**Which of the crystals of space group P-3m1 has the wanted maximum zone-centre phonon frequency without LO shift**

Which of these 13 crystals of space group P-3m1 has a maximum zone-centre phonon frequency without LO shift of 127 cm⁻¹, within 30 cm⁻¹? The maximum zone-centre phonon frequency without LO shift is calculated with PBEsol in the unnamed plane-wave code, one candidate at a time.

For each candidate, the mean nearest-neighbour distance is known from earlier calculations:

\begin{tabular}{lr}
\hline
candidate & mean nearest-neighbour distance (Å) \\
\hline
In3Ni2 & 2.613 \\
LaYAl2O6 & 1.943 \\
Mg2GeO4 & 1.855 \\
La2O3 & 2.419 \\
Hf2SiN4 & 1.878 \\
HfV2C3 & 2.121 \\
Ba2Ti3PbO9 & 2.138 \\
Cs5RbBr6 & 3.558 \\
Pd3PtTe4 & 2.779 \\
In3Cu2 & 2.712 \\
NbAl5 & 2.802 \\
HfNb2C3 & 2.241 \\
HfTa2C3 & 2.237 \\
\hline
\end{tabular}

As a guide, earlier results show that crystals of space group P-3m1 with a larger mean nearest-neighbour distance mostly have a lower maximum zone-centre phonon frequency without LO shift. Starting with Ba2Ti3PbO9, the calculation gives 749 cm⁻¹. Too high. Moving to a larger mean nearest-neighbour distance, the next choice is NbAl5 (2.802 Å), which yields 362 cm⁻¹. That is above the target. Next comes Cs5RbBr6, with a larger mean nearest-neighbour distance of 3.558 Å, and it gives 107 cm⁻¹. This crystal is within the tolerance, and the search is complete.